The aim is to find the biaxial strain in the (100) plane at which Mg2Zn2SeS3 (Amm2) attains an in-plane stress of -2.177 GPa, to within 0.200 GPa. Calculations with PET-OMat-S+D3(BJ) in UPET provide the answer. Only the settings -2, -1, +1 and +2 % enter the calculations, so the answer must come from among them.

The first run, at +2 %, gives 2.273 GPa. The value so far is too high. Since more stretching needs more tensile stress, the search moves to -1 %, which gives -1.135 GPa.

Drawing a straight line through the two latest results puts the target near -1.9 %. At -2 %, the closest setting on offer, the result is -2.247 GPa. The value now falls within the tolerance, which ends the search after three runs.